Which of 12 crystals of space group P6/mmm has a longitudinal speed of sound of 5.33 km/s, within 0.20 km/s? Each candidate is calculated in turn. The calculations use MACE-MPA-0 in MACE.

Known values of the mean atomic mass for the candidates are these.

\begin{tabular}{lr}
\hline
candidate & mean atomic mass (u) \\
\hline
BaGe5 & 83.41 \\
MgGa6Fe6 & 59.82 \\
LaNi3B2 & 56.10 \\
BaPb5 & 195.55 \\
In2Ni3Sb & 87.91 \\
KAl9Co2 & 33.32 \\
Hf & 178.49 \\
ScRh5 & 93.25 \\
AlB2 & 16.20 \\
Li3LaMn2 & 44.93 \\
KGa9Co2 & 65.37 \\
MnB2 & 25.52 \\
\hline
\end{tabular}

Earlier results cover crystals of space group P6/mmm. In them, a lower longitudinal speed of sound usually accompanies a higher mean atomic mass. That trend guides which candidate comes next. The search starts with BaGe5. The result is 3.55 km/s. Too low. The next pick is KAl9Co2, whose mean atomic mass is lower, at 33.32 u. The result is 6.50 km/s. A straight line through the last two results puts the target at a mean atomic mass of about 53.19 u. Of the remaining candidates, LaNi3B2 comes nearest, at 56.10 u. It gives 6.13 km/s. Too high. The next pick is KGa9Co2, whose mean atomic mass is higher, at 65.37 u. The result is 4.03 km/s. The result is below the target. So a crystal with a lower mean atomic mass comes next: MgGa6Fe6, at 59.82 u. It yields 5.22 km/s. This crystal is the one sought. The search ends.